For HfSnS4 (Cmmm), I searched for the strain along [100] under uniaxial stress that gives a density of 5.191 g/cm³, within 0.006 g/cm³. The runs used PET-OMAD-S in UPET. The runs are limited to -1.5, -0.75, 0, +0.75 and +1.5 %.

I started at -1.5 %. That gives 5.306 g/cm³. Right now the value is too high. Since stretching a crystal usually lowers its density, I moved to -0.75 %. The value there is 5.278 g/cm³. Drawing a straight line through the last two points puts the target near +1.58 %. The nearest setting I can use is +1.5 %. It gives 5.192 g/cm³. That is within the tolerance, so the search stops here.